### Sc5In2N7 (I4/mmm): density against biaxial strain in the (001) plane

Problem: find the biaxial strain in the (001) plane at which the density of Sc5In2N7 (I4/mmm) reaches 5.523 g/cm³ within 0.008 g/cm³. The density is calculated with PET-OMat-S in UPET. Calculations are available only at the following settings: -2.25, -1.5, -0.75 and 0 %.

The first run, at -1.5 %, gives 5.570 g/cm³. The setting 0 % is chosen next, since the value so far is too high and stretching a crystal usually lowers its density. The calculation at 0 % gives 5.467 g/cm³. A straight line through the last two runs reaches the target at about -0.82 %. The nearest available setting is -0.75 %, which gives 5.518 g/cm³. The result lies within the tolerance, so the search ends here.